The share of Se replaced by S at which the mean nearest-neighbour distance of MgCd4HgSe6 (Cm) equals 2.6275 Å within 0.0060 Å is sought. Calculations are carried out with r2SCAN in VASP. The available settings are limited to 0, 33.3, 50, 83.3 and 100 %, and no runs are possible at other values.

The first run is made at 50 % and gives 2.5528 Å.
The value obtained so far lies below the target. To determine the direction in which to proceed, a run at 83.3 % is added, and 2.5234 Å is obtained.
Moving in the opposite direction, a run at 33.3 % is made, giving 2.5691 Å.
The value moved toward the target without reaching it. The setting is therefore advanced further, to 0 %, where 2.6309 Å is obtained.
The search therefore ends, the target of 2.6275 Å having been reached within the tolerance after four runs.
If the results are interpolated, a value of exactly 2.6275 Å corresponds to a setting of about 1.8 %.